## Search over biaxial strain in the (0001) plane for a chosen mean nearest-neighbour distance of Si4GeSn3 (P3m1)

This search sought the biaxial strain in the (0001) plane giving Si4GeSn3 (P3m1) a mean nearest-neighbour distance of 2.5022 Å, within 0.0020 Å. All runs used PET-MAD-S 1.6 with UPET. Runs were possible only at -1.6, -0.8, 0, +0.8 and +1.6 %.

At 0 %, the first run gave 2.5113 Å. The last value came out too high. As stretching a crystal usually moves its atoms apart, the appropriate side was clear, and −1.6 % produced 2.4927 Å.

From a straight line through the last two points, the target lay at about −0.78 %. A run at the nearest available setting, −0.8 %, returned 2.5019 Å. This was within the tolerance, and the search for 2.5022 Å ended after three runs.